Search among crystals that contain bromine for a given refractive index

Among 9 crystals that contain bromine, a crystal with a refractive index of 2.07 is sought, within a tolerance of 0.02. Each candidate is calculated in turn, with PBEsol in VASP 6.6.1.

The minimum direct gap of each candidate is known from earlier calculations and is listed below.

```
candidate  structure  minimum direct gap (eV)
CsCdBr3     P6_3/mmc                     2.85
Cs2TeBr6       Fm-3m                     2.19
RbBr       rock salt                     4.22
K2AgBr3        P-3m1                     2.39
Tl3IBr2        P-6m2                     1.61
CaBrF         P4/nmm                     5.08
CsBrF         I4/mmm                     2.66
Na2CuBr3       P-3m1                     1.38
NaAgBr2       P4/mmm                     2.51
```

For crystals that contain bromine, previous results indicate that the refractive index is mostly lower when the minimum direct gap is larger. This is used to order the candidates. For RbBr, the first candidate, the calculation gave 1.61. Too low. Following the rule of thumb, Tl3IBr2 was chosen next for its smaller minimum direct gap of 1.61 eV, and it gave 2.37. Drawing a straight line through the previous two results pointed to a minimum direct gap of about 2.64 eV. Among those left, CsBrF (2.66 eV) was closest. Its result was 1.73. The straight line through the two latest results met the target at a minimum direct gap of about 2.10 eV, and Cs2TeBr6, at 2.19 eV, was the nearest candidate left. It gave 2.06. The result matches the target of 2.07, so this is the crystal that was looked for. The search took four runs.